We want to know at what strain along [0001] under uniaxial stress the minimum optical phonon frequency of Al2O3 (R3m) comes to 233.9 cm⁻¹, give or take 1.0 cm⁻¹. To find out, we run PET-MAD-S 1.6+D3(BJ) in UPET. The settings we are able to run are -2.4, -1.2, 0, +1.2 and +2.4 %, and no others.

Our starting point is −2.4 %, with a result of 242.0 cm⁻¹. The first run used the setting at one end of the range, and its result was already too high. That leaves only the settings on one side, so the next run uses 0 %, which gives 233.2 cm⁻¹. That is close enough to 233.9 cm⁻¹, and the search ends after two runs.